We search 12 crystals of three elements for a density of 8.1 g/cm³ within 0.2 g/cm³, computing one candidate at a time with SevenNet-l3i5 in SevenNet.

The mean atomic mass is known for all candidates and appears in the following table.

```
candidate                 mean atomic mass (u)
ZrTi3Si8 (Cm)                               38
NbSbO4 (Pnna)                               46
Si3SnO8 (Fmm2)                              28
LaAlO3 (C2/m)                               43
Ti2Se2O (P-6m2)                             54
LiGaO2 (I4_1/amd)                           27
Cr3NiPb4 (P-3m1)                           130
KHgF3 (cubic perovskite)                    59
Ta2Nb3P5 (C2/m)                             80
Al2GaF9 (P4/mmm)                            25
BePbS2 (R-3m)                               70
AuPdSn4 (P4/mmm)                           130
```

Among crystals of three elements, those with a higher mean atomic mass mostly have a higher density in earlier results, and this guides our choice.

1. LaAlO3 comes first, with a density of 4.9 g/cm³.
2. That is too low, so the next candidate has a higher mean atomic mass: Ta2Nb3P5, with 80 u. It gives 8.1 g/cm³.

The value is close enough to 8.1 g/cm³, so this crystal is the answer.